## Finding the share of Na replaced by Li that gives NaCl (rock salt) the wanted mean nearest-neighbour distance

For NaCl (rock salt), we want the share of Na replaced by Li at which its mean nearest-neighbour distance equals 2.66 Å within 0.01 Å. Runs with PET-OMat-S in UPET 0.3.1 settle this. The settings available for the runs were 0, 25, 50, 75 and 100 %, and no others.

Our first run is at 50 %, and it comes out at 2.73 Å. This is too high, but a single point does not show the direction, so we make a second run at 100 %. The result is 2.57 Å.

A straight line through the last two runs reaches the target at about 72 %. The nearest available setting is 75 %, which gives 2.66 Å. That is close enough to the target of 2.66 Å, and the search stops after three runs.